# Finding the strain along [010] under uniaxial stress at which AlWO4 (Cmmm) reaches a target density

For AlWO4 (Cmmm), which strain along [010] under uniaxial stress brings the density to 7.60 g/cm³? We accept a result within 0.01 g/cm³. Calculations are done with PBEsol, using the unnamed code. Only -1.5, -0.75, 0, +0.75 and +1.5 % can be used as settings.

Starting at 0 % gives 7.68 g/cm³.

So far the value is too high. Physics helps here: stretching a crystal usually lowers its density. The next run therefore uses +1.5 % and gives 7.60 g/cm³.

That is close enough to 7.60 g/cm³. We stop here.